The goal is the strain along [0001] under uniaxial stress that brings the volume per atom of Ge3Sn (P3m1) to 26.22 Å³, with a tolerance of 0.01 Å³. The runs use GFN1-xTB in tblite 0.8.0. Our setup supports runs at -0.5, 0, +0.5 and +1 % only.

Starting at 0 %, the calculation gives 26.26 Å³.

The current result is too high, and stretching a crystal usually gives it more volume. The next run therefore uses -0.5 % and yields 26.22 Å³. With the result inside the tolerance around the target of 26.22 Å³, the search finishes after two runs.